The question here is at which strain along [111] under uniaxial stress the transverse strain of ZnSe (zinc blende) reaches 0.539 %, within 0.050 %, and we answer it with PBEsol calculations in GPAW 26.7.0. We're limited here, because the only settings available for a run are -2, -1, +1 and +2 %.

We start at +2 %, which gives -0.479 %. What we have so far is too low. Physics helps here: a crystal that is stretched in one direction usually shrinks across it. Following that, the next setting is +1 %, and it gives -0.245 %. From the last two runs, a straight line suggests about -2.4 %. So -2 % is next, being the nearest we have, and it comes out at 0.514 %. That result is within the tolerance, and the search ends.